Finding a crystal with a wanted effective electron mass among crystals of four elements

Sought: a crystal among 10 crystals of four elements with an effective electron mass of 0.250 mₑ, to within 0.020 mₑ. Calculations use PBE in SIESTA, one candidate after another.

Earlier calculations give the minimum direct gap of each candidate, as listed below.

```
candidate,structure,minimum direct gap (eV)
MgZn3SeS3,Pm,2.0
Li2CuBr2Cl,P3m1,2.0
Mg4SiSnO8,P2/m,3.1
Ge2SeSO6,Pm,2.4
Na4VSbAs4,I222,1.2
LiAgGeO3,Pmm2,1.0
LiGaTeS,Aem2,0.8
Mg3ZnHg2Te6,P3m1,0.8
Sc2GaInS6,P-3m1,0.4
Al3Ga2In2As7,I-4m2,0.5
```

The choice rests on earlier results for crystals of four elements, in which a larger minimum direct gap mostly comes with a larger effective electron mass.

1. Calculated first, Al3Ga2In2As7 gives an effective electron mass of 0.039 mₑ.
2. Since the value is too low, LiAgGeO3 follows, with its larger minimum direct gap of 1.0 eV. The result is 0.410 mₑ.
3. Too high, so the search moves to a smaller minimum direct gap. LiGaTeS, at 0.8 eV, gives 0.253 mₑ.

Its result matches the target of 0.250 mₑ within the tolerance, and the search stops after three runs.